**A target band gap among crystals of space group Cm**

The question is which of 12 crystals of space group Cm has a band gap of 0.4 eV, to within 0.1 eV. Candidates are calculated one after the other with PBE in GPAW 26.7.0. The formation energy of every candidate is known from earlier calculations. The following table collects these values.

| candidate | formation energy (eV/atom) |
|---|---|
| HfSi2SnO8 | −2.4316 |
| Al2GaP3 | −0.5614 |
| AlIn5AsPN4 | −0.0279 |
| TaNbP2 | −0.9985 |
| HfSi2GeO8 | −2.3771 |
| Mg3CdO4 | −2.1877 |
| Si4Ge | 0.0141 |
| Si3Ge8SnPb2 | 0.1444 |
| Ge3C2 | 0.7708 |
| MgCd3O4 | −1.3851 |
| Zn4Be2Cd3Hg3S12 | −0.5907 |
| Mg10Al3In | −0.0135 |

Earlier work on crystals of space group Cm links the formation energy to the band gap inversely. Where the formation energy is higher, the band gap mostly falls. This guides the selection.

1. For the first candidate, Mg3CdO4, the band gap is 1.8 eV.
2. The target lies below this value. The next crystal should have a higher formation energy, and TaNbP2, at −0.9985 eV/atom, is chosen. Its result is 0.0 eV.
3. Fitting a straight line through the last two results points to a formation energy of about −1.2628 eV/atom. MgCd3O4 is the closest candidate left, at −1.3851 eV/atom, and gives 0.3 eV.

It meets the target of 0.4 eV within the tolerance. The search ends after three runs.